Finding the strain along [111] under uniaxial stress that gives TiN (rock salt) the wanted volume per atom

This search concerns TiN (rock salt). We want the strain along [111] under uniaxial stress at which its volume per atom is 9.20 Å³, within 0.01 Å³. All runs use LDA in SIESTA. You can run the calculation at -0.8, 0, +0.8 and +1.6 %, but at no other setting.

At 0 %, the first run gives 9.16 Å³.

So far the result is too low. We use a known fact here: stretching a crystal usually gives it more volume. This points to +0.8 %, which gives 9.20 Å³. We are close enough to 9.20 Å³ now, so we stop. In total we made two runs.